Controlling the density of GaInSbP (Pmm2) with the biaxial strain in the (100) plane

The task is to find the biaxial strain in the (100) plane that gives GaInSbP (Pmm2) a density of 5.208 g/cm³ within 0.020 g/cm³. Each run is a vdW-DF-cx calculation in SIESTA 5.4.2. The set of possible settings is fixed: -2.4, -1.2, 0, +1.2 and +2.4 %.

The first run is at +1.2 % and gives 4.979 g/cm³. So far the value is too low. The next setting follows from the fact that stretching a crystal usually lowers its density, which points to 0 %. Its result is 5.062 g/cm³. Drawing a straight line through the last two results gives roughly -2.1 %. The next run is at -2.4 %, the nearest available setting, and gives 5.217 g/cm³. The value is acceptably close to 5.208 g/cm³, so no further runs are needed.